# Screening crystals of three elements by mean nearest-neighbour distance

Which of 9 crystals of three elements has a mean nearest-neighbour distance of 2.408 Å, to within 0.030 Å? The mean nearest-neighbour distance is calculated with PET-OMAD-S in UPET 0.3.1, one candidate at a time.

Below are the candidates and their already known mean atomic mass.

| candidate | mean atomic mass (u) |
|---|---|
| LiCoSe2 (R-3m) | 56.0 |
| SrPbS2 (P4/mmm) | 89.7 |
| Sc3GaO6 (R3) | 30.1 |
| ScNbO4 (P2/c) | 33.6 |
| LuAgO2 (R-3m) | 78.7 |
| Y2Ti2O7 (Fd-3m) | 35.0 |
| Co3NiSi8 (R-3m) | 38.3 |
| GaInAs2 (P-4m2) | 83.6 |
| TaNbAl6 (P4/mmm) | 54.5 |

In earlier results for crystals of three elements, the mean nearest-neighbour distance was mostly larger where the mean atomic mass was higher. This rule, limited to crystals of three elements, informs the selection.

For Y2Ti2O7, the first candidate, the mean nearest-neighbour distance is 2.012 Å.

Too low. The next candidate should have a higher mean atomic mass, so LuAgO2 (78.7 u) is tried. It gives 2.072 Å.

Since the value is too low, SrPbS2 is chosen for its higher mean atomic mass of 89.7 u. Its result is 2.964 Å.

Linear estimate from the last two results: a mean atomic mass of about 82.8 u. The closest remaining candidate is GaInAs2, at 83.6 u. It gives 2.514 Å.

The search stops here without a result. The target was 2.408 Å. Going by the rule and the values gathered, the mean atomic mass should lie between 78.7 u and 83.6 u, yet no candidate still to be tried falls within those bounds. GaInAs2 came closest, at 2.514 Å.